# Matching a required volume per atom of CoSi2 (fluorite) through the pressure

For CoSi2 (fluorite), the pressure was varied to bring the volume per atom to 12.20 Å³, within 0.02 Å³. Each run was an AM05 calculation in VASP. For this question, the available settings were 0, 2, 4 and 8 GPa, and each run used one of these values.

The search began at 0 GPa, with a result of 12.43 Å³.

At this point the value was too high. From physics, pressure lowers the volume per atom. Following this, 4 GPa was run next and gave 12.19 Å³.

This was within the tolerance of the target, so the search ended.

Interpolating between the runs, exactly 12.20 Å³ would have been reached at about 3.83 GPa.